We sought the biaxial strain in the (010) plane at which the maximum zone-centre phonon frequency without LO shift of Si3GeO8 (Cmmm) reaches 1048 cm⁻¹, within 5 cm⁻¹, using rigid-ion Morse calculations in LAMMPS 22 Jul 2025. Only the settings -3, -1.5, 0, +1.5 and +3 % are accessible in the present set of runs.

Our initial setting of 0 % gives 1022 cm⁻¹. Being too low, the result alone does not indicate the way to go, so we tried -3 % next and obtained 1080 cm⁻¹.

Linear estimation from the last two results places the target near -1.3 %, so we ran -1.5 %, which yields 1049 cm⁻¹. The target is thus reached at -1.5 %, with 1049 cm⁻¹, after three runs.